At which biaxial strain in the (0001) plane does the volume per atom of CdIr4 (R-3m) reach 14.93 Å³, within 0.03 Å³? Calculations with r2SCAN in VASP answer the question. Calculations are available only at -1.5, -0.75, 0, +0.75 and +1.5 %.

The first run, at 0 %, gives 15.10 Å³.

The value found up to this point is too high. Stretching a crystal usually gives it more volume, so the search moves to -0.75 %, where the result is 14.95 Å³.

The result is within the tolerance, and with that the search is complete after two runs.